Finding the strain along [010] under uniaxial stress that gives Ga2AsP (Pmn2_1) a target mean nearest-neighbour distance

The question here is at which strain along [010] under uniaxial stress the mean nearest-neighbour distance of Ga2AsP (Pmn2_1) reaches 2.385 Å, within 0.001 Å, and we answer it with PBEsol calculations in VASP. The settings open to us are 0, +0.8, +1.6 and +2.4 %, and no runs are possible in between.

At 0 %, the first calculation yields 2.375 Å. Our current value is too low. Physics points the way here: stretching a crystal usually moves its atoms apart. Following that, we moved to +1.6 % and obtained 2.384 Å. This meets the tolerance, and the search is finished.